### Matching a target mean nearest-neighbour distance within crystals of space group Cm that contain carbon

Which of 10 crystals of space group Cm that contain carbon has a mean nearest-neighbour distance of 2.441 Å, within 0.020 Å? We calculate the mean nearest-neighbour distance one candidate at a time with PET-MAD-S 1.6 in UPET 0.3.1. For every candidate, the mean atomic mass is known in advance. The table lists it.

| candidate | mean atomic mass (u) |
|---|---|
| Ag3Te2C3SN3 | 57.4 |
| CuCNO | 26.4 |
| Si8GeC3 | 27.8 |
| HfTiCN | 63.1 |
| Ta2W3CN4 | 98.1 |
| GePb2C | 124.8 |
| Al8Ge3C3 | 33.6 |
| TaVCN | 64.5 |
| HfTa2NbC4 | 85.2 |
| Si6GeC | 31.6 |

For crystals of space group Cm that contain carbon, earlier results show that the mean nearest-neighbour distance mostly rises with the mean atomic mass, with a higher mean atomic mass giving a larger mean nearest-neighbour distance. This steers the search.

1. For CuCNO, the first candidate, we get 1.370 Å.
2. The result is too low, so we move to a crystal with a higher mean atomic mass: GePb2C, with 124.8 u. It gives 2.437 Å.

This crystal is the one the search looks for, so it ends here.